Tuning Na3BrCl2 (P-6m2) to a target minimum direct gap by way of the biaxial strain in the (0001) plane

This search looks for the biaxial strain in the (0001) plane that brings the minimum direct gap of Na3BrCl2 (P-6m2) to 3.874 eV, within 0.003 eV, using PBEsol in VASP. We can run at -3, -1.5, 0, +1.5 and +3 %, nothing in between.

The first run, at 0 %, gives 3.848 eV. That is too low, and one run does not show which way to go, so a second run is made at -3 %. It gives 3.766 eV. Following a straight line through the last two runs, about +1.0 % should hit the target. At +1.5 %, the nearest setting available, the result is 3.867 eV.

The last step went the right way but not far enough, so the next run is at +3 %, further on. It gives 3.875 eV. Target reached within the tolerance after four runs, so no further runs are needed. An interpolation between runs puts exactly 3.874 eV at about +2.81 %.